For ZnInCuSb2 (Pmmm), which pressure gives a density of 7.23 g/cm³, within 0.03 g/cm³? We answer this with calculations in UPET, using PET-OMat-S. Runs are possible at 0, 1.5, 3 and 6 GPa and at no other settings.

The search starts at 0 GPa. The result there is 6.85 g/cm³.

So far the result is too low. Given that pressure raises the density, the setting on the side indicated is 1.5 GPa, and it yields 7.04 g/cm³.

A linear estimate from the last two runs puts the target at roughly 3.0 GPa. We therefore run at 3 GPa, the closest available setting, and obtain 7.22 g/cm³.

The value lies inside the tolerance, so the search finishes with three runs.

All of the runs set out above are collected in the following table, in the order in which they were made.

| pressure (GPa) | density (g/cm³) |
|---|---|
| 0 | 6.85 |
| 1.5 | 7.04 |
| 3 | 7.22 |